For HfTiO4 (I-4m2), we look for the biaxial strain in the (001) plane at which the effective hole mass equals 2.12 mₑ within 0.05 mₑ. Each run uses PBEsol in VASP 6.6.1. We can run the calculation only at -2.4, -1.2, 0, +1.2 and +2.4 %.

The first run, at 0 %, gives 2.46 mₑ. This value is too high, and one run does not tell us which way to go, so we add a second run at -2.4 %. It gives 3.32 mₑ. Drawing a straight line through the last two results, we expect the target at about +0.9 %. The nearest setting we can use is +1.2 %, which yields 2.25 mₑ. The last step goes the right way but not far enough, so we move on to +2.4 %. It gives 2.13 mₑ. Here the result reaches the target of 2.12 mₑ within the tolerance, and the search ends.